# Screening of crystals that contain indium for a specified effective hole mass

Among 14 crystals that contain indium, the crystal with an effective hole mass of 0.67 mₑ, within 0.09 mₑ, was searched for by calculating candidates individually with AM05 in VASP 6.6.1.

Earlier calculations provide the band gap of each candidate. These are collected in the following table.

```
candidate           band gap (eV)
ScAlIn2N4 (Cm)               1.36
YV2InO8 (I-4)                1.96
NbInPb2O6 (Amm2)             2.80
YSc2In2N5 (R-3m)             0.64
YAlIn2O6 (R3)                2.38
AlGa2InSb2AsP (Cm)           0.39
AlInB2O6 (R-3)               4.08
Y2ScInN4 (P2/m)              0.71
AlGaInP3 (P3m1)              1.14
YAlInN3 (P3m1)               1.52
GaInP2 (P-4m2)               0.97
AlIn2N3 (P3m1)               0.38
Al3InSb2AsP (Cm)             0.77
AlInSe2 (Pmn2_1)             1.27
```

The selection relied on a trend seen in earlier results for crystals that contain indium, in which a larger band gap usually accompanies a larger effective hole mass.

We began with Y2ScInN4, for which the effective hole mass was calculated to be 0.40 mₑ. The result lies below the target. The next candidate, GaInP2, has a larger band gap (0.97 eV) and gave 0.17 mₑ. Contrary to the rule of thumb, the value for GaInP2 lies further from the target, so the band gap is not all that matters. The search was continued. To raise the value, a candidate with a larger band gap was selected. YAlInN3, with 1.52 eV, gave 0.68 mₑ. As the value lies within the tolerance, this is the crystal sought, found after three runs.